Exercise: search 8 crystals that contain tellurium for a band gap of 1.8 eV. The tolerance is 0.1 eV. We calculate one candidate at a time with mBJ in VASP. The crystal structures were relaxed beforehand with r2SCAN+D3(BJ).

The mean atomic mass of each candidate is already known. It is listed below.

\begin{tabular}{lrr}
\hline
candidate & structure & mean atomic mass (u) \\
\hline
Hg2TeO4 & P2/c & 84.7 \\
In8Te2Se3S3 & Cm & 94.2 \\
WTeSe & P6\_3mc & 130.1 \\
Hg4TeSO8 & P2 & 77.9 \\
Te2C & rutile & 89.1 \\
Te2C & Pnma & 89.1 \\
Ga8Te2Se3S3 & Cm & 71.6 \\
Al8Te2Se3S3 & Cm & 50.3 \\
\hline
\end{tabular}

We can use a trend found in earlier results for crystals that contain tellurium. In these crystals, the band gap is mostly smaller where the mean atomic mass is higher. That guides our choice.

1. A first calculation for In8Te2Se3S3 yields a band gap of 1.3 eV.
2. The result falls short of the target. The next candidate should have a lower mean atomic mass. We take Ga8Te2Se3S3, whose mean atomic mass is 71.6 u, and obtain 1.8 eV.

The result agrees with the target 1.8 eV within the tolerance. The search ends with this crystal after two runs.